Using PBE in the unnamed plane-wave code, we calculate the defect formation energy of 13 silicon vacancies one by one until one comes within 0.2 eV of 1.1 eV. Here is the outward shift of the neighbours of each candidate, taken from earlier calculations.

| candidate | crystal structure | defect | mean outward shift of neighbours (Å) |
|---|---|---|---|
| TaW3Si8 | I4/mmm | Si vacancy (next to 5 Si, 2 Ta and 3 W), cell of 23 atoms | −0.017 |
| TiSiC2 | Cm | Si vacancy (site 4 of 5), cell of 39 atoms | 0.721 |
| SnGeSiC | R3m | Si vacancy, cell of 27 atoms | −0.011 |
| Si9C | I-4m2 | Si vacancy (site 5 of 5), cell of 49 atoms | −0.384 |
| Si13C3 | Pm | Si vacancy (site 4 of 13), cell of 31 atoms | −0.368 |
| Co2Ni2Si7Ge | Fmm2 | Si vacancy (site 3 of 5), cell of 23 atoms | −0.009 |
| Co2NiSi6 | I4/mmm | Si vacancy (next to 4 Co), cell of 44 atoms | −0.117 |
| W2MoSi6 | Fmmm | Si vacancy (next to 3 Mo, 5 Si and 2 W), cell of 26 atoms | −0.002 |
| TaW3Si7Ge | Cm | Si vacancy (site 6 of 7), cell of 35 atoms | 0.000 |
| CoNiSi2 | P2_1 | Si vacancy (next to 4 Co, 3 Ni and 6 Si), cell of 31 atoms | −0.013 |
| Ni4Si3Ge | Pm | Si vacancy (next to 6 Ni and 2 Si), cell of 31 atoms | 0.026 |
| MoSi3C4 | Cm | Si vacancy (site 3 of 6), cell of 31 atoms | 0.167 |
| Si5GeSn2 | Cm | Si vacancy (site 3 of 3), cell of 31 atoms | −0.245 |

In earlier results for silicon vacancies, the crystals with a higher defect formation energy were mostly the ones with a larger outward shift of the neighbours, so we use the outward shift of the neighbours to guide the search. First up is the Si vacancy in TiSiC2, with a defect formation energy of 5.4 eV. The result is above the target, so we move to a smaller outward shift of the neighbours and try the Si vacancy in Co2NiSi6, at −0.117 Å. It gives 2.3 eV. To bring the value down, we choose a crystal with a smaller outward shift of the neighbours, namely the Si vacancy in Si13C3 (−0.368 Å). The result is 1.2 eV. The result falls inside the tolerance, so this crystal is the one we were after.